**Finding a crystal with a given band gap among crystals of space group Cm that contain nitrogen**

This example searches among 13 crystals of space group Cm that contain nitrogen. The goal is a band gap of 0.5 eV, within 0.1 eV. Each run calculates one candidate with r2SCAN in VASP 6.6.1. The mean atomic mass of each candidate is already known. It is listed below.

| candidate | mean atomic mass (u) |
|---|---|
| LuScC3N6 | 30.91 |
| In4SbPN2 | 80.00 |
| Nb2V2N5 | 39.75 |
| Ta2Nb2N5 | 68.64 |
| Y3Sc2BN6 | 37.62 |
| Ta5NbN3 | 115.52 |
| TaWN2 | 98.20 |
| YAl4Ga3N8 | 32.38 |
| LuScIn2N4 | 63.20 |
| Sc3AlIn3N7 | 43.17 |
| Al3GaPN3 | 27.96 |
| TiCrCN | 31.47 |
| Y2ScAl8InN12 | 30.06 |

Earlier results for crystals of space group Cm that contain nitrogen show that those with a higher mean atomic mass mostly have a smaller band gap. We use this to choose the next candidate.

The search begins with Sc3AlIn3N7, which gives 1.7 eV. We are too high. A crystal with a higher mean atomic mass should help. Ta2Nb2N5 has 68.64 u and gives 0.0 eV. Draw a straight line through the last two points. It meets the target near a mean atomic mass of 61.15 u. The closest remaining candidate is LuScIn2N4 (63.20 u). The result is 1.7 eV. The results so far and the search rule place the wanted mean atomic mass between 63.20 u and 68.64 u. None of the untried candidates has a mean atomic mass in that range. The closest result was that of Ta2Nb2N5, at 0.0 eV. The search ends here after three runs.